# Search over share of Cu replaced by Pd for a chosen lattice parameter b of Cu4Ag3Pt (Pmm2)

Target: a lattice parameter b of 3.87 Å for Cu4Ag3Pt (Pmm2), within 0.01 Å. Setting varied: share of Cu replaced by Pd. Each run is calculated with PET-MAD-S 1.6 in UPET. Only the settings 0, 6.25, 12.5 and 25 % are supported for runs.

A first calculation at 0 % gives 3.94 Å. With the first run at an end of the range and its value too high, only one direction is left to explore. The workflow continues with 6.25 %: 3.93 Å. The last step went the right way but not far enough. The next run goes further, to 12.5 %, and gives 3.92 Å. The result moved toward the target but fell short, so the next run is at 25 %, further on. It gives 3.87 Å. This value is close enough to the target, and the search stops here.